Using PET-OMat-S+D3(BJ) in UPET 0.3.1, we search for the biaxial strain in the (0001) plane that gives AlGaPN (P3m1) a volume per atom of 14.621 Å³, within 0.040 Å³. Calculations were possible only at -3, -2, -1 and 0 %.

We start at 0 %, which gives 14.903 Å³. The value so far is too high. Since stretching a crystal usually gives it more volume, the next setting should lie on the side that corrects this, so we try -1 %, which gives 14.705 Å³. The direction was right, the step too small. At -3 %, further on, the result is 14.318 Å³. The runs at -3 % and -1 % lie on either side of the target, so we go to -2 % between them, which gives 14.513 Å³. The results for -2 % and -1 %, two neighbouring settings, bracket the target of 14.621 Å³, but each lies outside the tolerance. The nearest is the one for -1 %, which gives 14.705 Å³. A straight line between the two results crosses the target at about -1.4 %.